Which of the crystals that contain yttrium has the wanted band gap

One candidate at a time, r2SCAN runs in VASP look for a crystal among 10 crystals that contain yttrium with a band gap of 5.028 eV, within 0.200 eV. Relaxation of the structures was done earlier with PBE, not with the method used here. The mean atomic mass of each candidate is already known:

```
candidate             mean atomic mass (u)
Y3GaN4 (P3m1)                           49
YPdGe (half-Heusler)                    89
YGaO3 (C2/m)                            41
Y6MoO12 (R-3)                           43
YScAl2N4 (Cmmm)                         30
KYZr2O6 (Amm2)                          41
Y4MgZnSe8 (F-43m)                       77
YTaO4 (P-4m2)                           56
LaY (R-3m)                             114
Y2SiGeO7 (Cm)                           36
```

Since a higher mean atomic mass has mostly meant a smaller band gap for crystals that contain yttrium in earlier results, the next candidate is picked by its mean atomic mass.

The first candidate, LaY, gives 0.000 eV. To go up, the next choice is Y2SiGeO7, whose mean atomic mass of 36 u is lower. It gives 4.993 eV. That matches the target of 5.028 eV, so this is the crystal sought, found after two runs.